Screening crystals of three elements by band gap

The aim is to find, among 11 crystals of three elements, one whose band gap comes to 2.07 eV, within 0.20 eV. I ran TASK in VASP for one candidate at a time. The structures used here had already been relaxed with HSE06.

For all candidates the mean atomic mass was known beforehand, as listed here.

<table>
<tr><th>candidate</th><th>structure</th><th>mean atomic mass (u)</th></tr>
<tr><td>Zr3SnO8</td><td>Immm</td><td>43.36</td></tr>
<tr><td>Na2CO3</td><td>P6_3/mcm</td><td>17.66</td></tr>
<tr><td>MgZn2P2</td><td>P-3m1</td><td>43.40</td></tr>
<tr><td>GaHO2</td><td>R-3m</td><td>25.68</td></tr>
<tr><td>ZnPb4Te5</td><td>C2/m</td><td>153.22</td></tr>
<tr><td>CdGeN2</td><td>Pna2_1</td><td>53.26</td></tr>
<tr><td>Sr3Al2O6</td><td>I4/mmm</td><td>37.53</td></tr>
<tr><td>Ga3AsN2</td><td>Cmc2_1</td><td>52.02</td></tr>
<tr><td>VAg3Te4</td><td>P-43m</td><td>110.62</td></tr>
<tr><td>CdHgS2</td><td>Pna2_1</td><td>94.28</td></tr>
<tr><td>MgSiO3</td><td>R-3</td><td>20.08</td></tr>
</table>

I chose candidates using a trend from earlier results for crystals of three elements. Within this group, a higher mean atomic mass is mostly accompanied by a smaller band gap.

First I calculated Sr3Al2O6 and got 3.80 eV.

That is too high, so I moved to a crystal with a higher mean atomic mass: CdGeN2, at 53.26 u. It gave 2.10 eV.

CdGeN2 gives 2.10 eV, close enough to 2.07 eV. In total I needed two runs.